Screening crystals that contain aluminium for a given longitudinal speed of sound

A longitudinal speed of sound of 7.87 km/s, within 0.20 km/s, is the target. The 15 candidates are crystals that contain aluminium, and each is calculated individually with PBE in VASP 6.6.1. Earlier calculations give the mean nearest-neighbour distance of every candidate. These values are collected in the table below.

<table>
<tr><th>candidate</th><th>structure</th><th>mean nearest-neighbour distance (Å)</th></tr>
<tr><td>ScAlGa2O6</td><td>R3</td><td>1.942</td></tr>
<tr><td>AlInO3</td><td>R32</td><td>1.991</td></tr>
<tr><td>Cs2Al2SO3</td><td>R-3m</td><td>2.255</td></tr>
<tr><td>AlGaB2N4</td><td>Pm</td><td>1.653</td></tr>
<tr><td>Ga3AlN4</td><td>P3m1</td><td>1.942</td></tr>
<tr><td>LaYScAlO6</td><td>R3</td><td>2.027</td></tr>
<tr><td>Li2AlGaGe2</td><td>R3m</td><td>2.599</td></tr>
<tr><td>Sc4AlN5</td><td>C2/m</td><td>2.190</td></tr>
<tr><td>AlGaIn2As4</td><td>P-4m2</td><td>2.547</td></tr>
<tr><td>ScAl2GaN4</td><td>P3m1</td><td>1.943</td></tr>
<tr><td>RbAlGeO4</td><td>P6_3</td><td>1.950</td></tr>
<tr><td>Al4SbAs3</td><td>P-43m</td><td>2.523</td></tr>
<tr><td>Al4As3P</td><td>Pm</td><td>2.443</td></tr>
<tr><td>AlAgTe2</td><td>P-3m1</td><td>2.896</td></tr>
<tr><td>AlGaIn2Sb4</td><td>R3m</td><td>2.740</td></tr>
</table>

Within crystals that contain aluminium, earlier results show a trend. Those whose mean nearest-neighbour distance is larger mostly have a longitudinal speed of sound that is lower. This trend guides which candidate is taken next. The first candidate, AlGaIn2As4, gives 4.41 km/s. Being below the target, this calls for a candidate with a smaller mean nearest-neighbour distance. ScAlGa2O6, at 1.942 Å, gives 7.86 km/s. With this result, the target of 7.87 km/s is met within the tolerance. The crystal sought has thus been found.